# Finding the share of Zn replaced by Mg at which Zn3HgSe2S2 (Amm2) reaches the wanted lattice parameter a

At what share of Zn replaced by Mg does the lattice parameter a of Zn3HgSe2S2 (Amm2) come to 4.18 Å, within 0.01 Å? The runs below, done with MACE-MPA-0 in MACE, answer this. Keep in mind that we can run it at 0, 33.3, 66.7, 83.3 and 100 %, and at no other setting.

At 66.7 %, the first calculation gave 4.15 Å. That is too low, and from one run alone it isn't clear which way to go, so the second run was at 33.3 %. It gave 4.10 Å. The linear estimate from the two latest runs is about 87 %. At 83.3 %, the nearest setting available, the result was 4.18 Å. This result is close enough to 4.18 Å, so no further runs are needed. The search took three runs in total.